**Which of the crystals of space group Pm has the mean nearest-neighbour distance we need**

I looked for one of 11 crystals of space group Pm with a mean nearest-neighbour distance of 2.4699 Å within 0.0200 Å, calculating the candidates one by one with PBE+D3(BJ) in VASP.

For guidance, the table below gives the known mean atomic mass of each candidate.

```json
[
  {"candidate": "Pt2TeSe2S", "mean atomic mass (u)": 118.0},
  {"candidate": "AlInSbN", "mean atomic mass (u)": 69.4},
  {"candidate": "W3MoTe2Se5S", "mean atomic mass (u)": 110.8},
  {"candidate": "TiWMo2Se8", "mean atomic mass (u)": 87.9},
  {"candidate": "HfSnTeS3", "mean atomic mass (u)": 86.8},
  {"candidate": "CdGeI4", "mean atomic mass (u)": 115.4},
  {"candidate": "Zr2Sn2Se3S5", "mean atomic mass (u)": 68.1},
  {"candidate": "ZrHfMo2S8", "mean atomic mass (u)": 59.8},
  {"candidate": "Nb2SeS3", "mean atomic mass (u)": 60.2},
  {"candidate": "ScNbP2Br2", "mean atomic mass (u)": 59.9},
  {"candidate": "Bi2SbAsTe5Se", "mean atomic mass (u)": 133.2}
]
```

I chose candidates with one trend in mind: in earlier results for crystals of space group Pm, those with a higher mean atomic mass tend to have a larger mean nearest-neighbour distance.

First up was Zr2Sn2Se3S5, at 2.5656 Å. Since the result is above the target, I picked ZrHfMo2S8, whose mean atomic mass is lower, at 59.8 u. It came out at 2.4751 Å. So this is the crystal in question, and the search ended after two runs.